The task is to find the shear strain between [100] and [010] for which the mean nearest-neighbour distance of Bi2Sb2Te5Se (R3m) equals 3.015 Å, allowing 0.001 Å. Runs are done with r2SCAN+D3(BJ) in VASP. The available settings are 0, +1.5, +3 and +4.5 %. No runs are possible between or beyond them.

Began at +3 % and got 3.009 Å.
Since the value is too low and one run cannot show the trend, a run at +4.5 % follows. It gives 3.001 Å.
A straight line through the last two runs reaches the target at about +1.9 %. Nearest available setting is +1.5 %, which gives 3.015 Å.
That meets the target of 3.015 Å within tolerance. No further runs needed.